## Search among crystals of space group C2/m that contain oxygen for a crystal with a specified maximum atomic spin moment

To identify a crystal with a maximum atomic spin moment of 3.9 μB (tolerance 0.1 μB) among 9 crystals of space group C2/m that contain oxygen, r2SCAN calculations were run in VASP 6.6.1 for one candidate at a time. The geometries used here were taken from earlier relaxations with PBE. The density of states near the Fermi level of each candidate, known from earlier calculations, is listed below.

```
candidate  DOS within 0.2 eV of the Fermi level (states/eV per atom)
FeRuSb2O6                                                      0.337
Sc2CoRuO6                                                      0.351
La2AlRuO6                                                      0.181
Sr2HfRuO6                                                      0.277
Cr2FeAuO4                                                      0.281
LuAg2RuO4                                                      0.248
FeRuBi2O6                                                      0.363
Cr2AuRuO4                                                      0.301
Al2FeRuO6                                                      0.459
```

Earlier results for crystals of space group C2/m that contain oxygen had shown a tendency for those with a higher density of states near the Fermi level to have a larger maximum atomic spin moment as well, and the search made use of this. A first calculation for Cr2AuRuO4 yielded a maximum atomic spin moment of 2.9 μB. As the last result was too low, the search moved to a higher density of states near the Fermi level and took FeRuBi2O6 (0.363 states/eV per atom), giving 3.9 μB. This value agreed with the target of 3.9 μB within the tolerance, and the crystal was taken as the one sought.